Screening of sheets that contain tellurium for a target minimum direct gap

Question: which of 9 sheets that contain tellurium has a minimum direct gap of 1.988 eV, within 0.050 eV? The minimum direct gap is calculated with PBE+D4 in VASP, one candidate at a time.

The mean nearest-neighbour distance of each candidate, known from earlier calculations, is listed below.

```
candidate          form  mean nearest-neighbour distance (Å)
BiTeI          2 layers                               3.1140
InTe       single layer                               2.8212
Sb2Te2Se       2 layers                               2.9659
Sb2TeSe2       2 layers                               2.8738
Sb2Te3         2 layers                               2.9015
Bi2Te2Se       3 layers                               3.0540
GaTe       single layer                               2.5540
In2TeSe        2 layers                               2.7532
Bi2Te3         3 layers                               3.0989
```

Earlier results for sheets that contain tellurium show that those with a larger mean nearest-neighbour distance mostly have a smaller minimum direct gap. This guides the choice of candidates.

The search begins with In2TeSe, for which the calculated minimum direct gap is 0.865 eV.

Since the result falls short of the target, the search turns to GaTe, whose mean nearest-neighbour distance is smaller, at 2.5540 Å. Its result is 1.975 eV.

This is within the tolerance of the target, so this crystal is the one sought.